For TiO2 (P3_121), the strain along [0001] under uniaxial stress is sought at which the transverse strain comes to 0.463 %, with a tolerance of 0.040 %. The runs are PET-MAD-S 1.6+D3(BJ) calculations performed in UPET 0.3.1. Within the present scheme, calculations are possible exclusively at -1, -0.5, +0.5 and +1 %.

The search begins at +1 %, where the value is -0.415 %. The current value is too low. It is known that a crystal that is stretched in one direction usually shrinks across it. The search therefore moves to +0.5 %, which yields -0.189 %. A linear estimate from the last two runs gives about -0.94 %. Since -1 % is the nearest available setting, it is used next, yielding 0.485 %. With this result inside the tolerance, the search ends.